We searched for the strain along [0001] under uniaxial stress that brought the density of Si7Ge (R3m) to 2.77 g/cm³, within 0.01 g/cm³, using Tersoff calculations in LAMMPS. Runs were limited to -3, -1.5, 0, +1.5 and +3 %, and the answer was sought among these settings only.

At 0 %, the first calculation gave 2.75 g/cm³.

So far the value had been too low. It is established that stretching a crystal usually lowers its density, so -3 % was chosen for the next run, and it gave 2.80 g/cm³.

From the last two runs, a linear estimate placed the target near -1.2 %. We used the closest available setting, -1.5 %, and obtained 2.77 g/cm³.

With this result inside the tolerance, the search was complete after three runs.

All runs made so far are collected in the following table in the order they were carried out.

| strain (%) | density (g/cm³) |
|---|---|
| 0 | 2.75 |
| -3 | 2.80 |
| -1.5 | 2.77 |